The biaxial strain in the (0001) plane that gives SiO2 (P3_121) a chosen density

At what biaxial strain in the (0001) plane does the density of SiO2 (P3_121) come to 2.54 g/cm³, within a tolerance of 0.01 g/cm³? Calculations with PET-OMat-S in UPET are used to find out. Calculations for this entry are available only at -3, -2, -1 and 0 %.

A first calculation at 0 % returns 2.50 g/cm³. The value so far is too low, and since stretching a crystal usually lowers its density, the next setting to try is −2 %, which gives 2.59 g/cm³. Taking a straight line through the previous two runs, the target falls at about −0.9 %, and the closest setting that can be used, −1 %, produces 2.54 g/cm³. With this the result falls inside the tolerance, so no further runs are needed.